This record addresses the following question: which of 9 crystals of space group R3m that contain arsenic has a volume per atom of 20.358 Å³, within 0.500 Å³? The volume per atom is calculated for one candidate at a time with PET-MAD-S 1.6 in UPET 0.3.1.

The mean atomic mass of each candidate is already known and is listed below.

```
candidate	mean atomic mass (u)
In5As4N	88.8
InBAs2	68.9
In7Sb6As	114.9
CdHgAsCl	105.8
CdHgAsI	128.7
Al3Ga2Sb2As3	68.9
Tl3AsSe3	132.1
MgPtAs2	92.3
AlBBiAs	80.4
```

Among crystals of space group R3m that contain arsenic, a higher mean atomic mass has mostly gone with a larger volume per atom in earlier results, and the search uses this as a guide.

Calculated first, AlBBiAs has a volume per atom of 21.965 Å³.

The value is above the target. Next comes a crystal with a lower mean atomic mass: InBAs2, at 68.9 u. Its result is 20.481 Å³.

The result is close enough to 20.358 Å³, so this is the crystal that was looked for. The search took two runs.